We calculate the change in volume per atom of Ti2CN (P4/mmm) with PBEsol in VASP 6.6.1 at several values of the pressure, and stop when it reaches -0.736 % within 0.100 %. At present the workflow accepts just the settings 2, 4, 6 and 8 GPa.

At 8 GPa, the first calculation yields -2.634 %. Because the first run starts at the end of the available range and falls short of the target, the search continues only on the remaining side. Setting 4 GPa follows and yields -1.361 %. By a linear estimate, the target lies at about 2.0 GPa. The run at 2 GPa, the nearest available setting, gives -0.692 %. This lies within the tolerance, and the search closes after three runs.